I wanted one of 11 sheets that contain niobium with a work function of 5.87 eV, within 0.04 eV. The candidates were calculated one by one with LDA in VASP.

Earlier calculations give the following mean nearest-neighbour distance for the candidates:

```json
[
  {"candidate": "NbSnS4", "mean nearest-neighbour distance (Å)": 2.4800},
  {"candidate": "NbVO4", "mean nearest-neighbour distance (Å)": 1.9343},
  {"candidate": "NbTe2", "mean nearest-neighbour distance (Å)": 2.7725},
  {"candidate": "NbW2S6", "mean nearest-neighbour distance (Å)": 2.3941},
  {"candidate": "NbVTe4", "mean nearest-neighbour distance (Å)": 2.6919},
  {"candidate": "NbIN", "mean nearest-neighbour distance (Å)": 2.3237},
  {"candidate": "NbVSe4", "mean nearest-neighbour distance (Å)": 2.4843},
  {"candidate": "NbVS4", "mean nearest-neighbour distance (Å)": 2.3525},
  {"candidate": "Nb4TeSe4S3", "mean nearest-neighbour distance (Å)": 2.5125},
  {"candidate": "Nb2SeS3", "mean nearest-neighbour distance (Å)": 2.4651},
  {"candidate": "NbSnSe4", "mean nearest-neighbour distance (Å)": 2.5964}
]
```

Earlier results for sheets that contain niobium show that a larger mean nearest-neighbour distance mostly goes with a smaller work function, so that's a useful guide for picking the next candidate.

I started with NbVSe4, which gives 5.72 eV.

The value falls short, so the search moves to a smaller mean nearest-neighbour distance. Nb2SeS3, with 2.4651 Å, comes out at 6.22 eV.

That's too high, so next is a crystal with a larger mean nearest-neighbour distance: NbSnS4, at 2.4800 Å. It gives 5.86 eV.

This one meets the target of 5.87 eV, so the search ends here after three runs.